**Setting the mean nearest-neighbour distance of PtSnS4 (single layer) by share of S replaced by Se**

The goal is the share of S replaced by Se at which PtSnS4 (single layer) has a mean nearest-neighbour distance of 2.492 Å, to within 0.006 Å. Each run uses rev-vdW-DF2 in CP2K. The available settings are 0, 37.5, 50, 87.5 and 100 %. No others can be computed.

Start at 50 %. This gives 2.504 Å. The value is too high, and one point gives no direction. A second run at 0 % gives 2.448 Å.

A straight line through the last two runs reaches the target near 39 %. The nearest available setting is 37.5 %, which gives 2.488 Å. That is within the tolerance, so no further run is needed. Total: three runs.